Screening crystals that contain mercury by volume per atom

Among 10 crystals that contain mercury, we look for one with a volume per atom of 21.6 Å³, to within 0.5 Å³. Each candidate is calculated in turn, with PBEsol in the unnamed code.

For each candidate we already know the mean atomic mass, shown in the table below.

| candidate | structure | mean atomic mass (u) |
|---|---|---|
| SrHgCl3 | R3c | 78.9 |
| Cd5HgSeS5 | P31m | 83.5 |
| AlAgHg2S4 | I-42m | 83.0 |
| Na2ZnHgAs2 | P-4m2 | 77.0 |
| MgZnHgTe3 | P3m1 | 112.2 |
| Cd4HgTe5 | Imm2 | 128.8 |
| NaHgP | P4/nmm | 84.9 |
| Hg2TeS | R-3m | 140.2 |
| Cd3Hg3Te3Se2S | Cm | 126.0 |
| In2HgTe4 | Aem2 | 134.4 |

We can use a trend from earlier results. For crystals that contain mercury, the volume per atom is mostly larger where the mean atomic mass is higher. The first candidate, MgZnHgTe3, comes out at 31.9 Å³. The value is too high. Going to a lower mean atomic mass, the next candidate is Na2ZnHgAs2 at 77.0 u, giving 21.8 Å³. That matches 21.6 Å³ within the tolerance, so this crystal is our answer.